Which share of In replaced by Al gives GaIn3AsP3 (Cm) a lattice parameter b of 3.935 Å, within 0.010 Å? We find out by calculation with PBE in VASP. Runs are available only at 0, 33.3, 66.7 and 100 %.

First run: at 66.7 %, the result is 4.014 Å. The value lies above the target. One point does not fix the direction. So we try 100 % next, which gives 3.935 Å. That result is close enough to the target of 3.935 Å. The search stops here.